TiSi2GeO8 (P-1): solving for the pressure at a wanted mean nearest-neighbour distance

For TiSi2GeO8 (P-1), I searched for the pressure that gives a mean nearest-neighbour distance of 1.7849 Å within 0.0010 Å, using PBEsol in CP2K 2026.2. The setting can only take the values 0, 4, 8, 12 and 16 GPa.

Starting at 0 GPa gives 1.8030 Å. The last value is too high, and pressure usually brings the atoms closer together. The next setting is therefore 8 GPa, with a result of 1.7908 Å. A straight-line estimate through the last two runs gives about 11.9 GPa. Running the nearest setting, 12 GPa, yields 1.7848 Å. That is within the tolerance of the target, so the search stops here after three runs.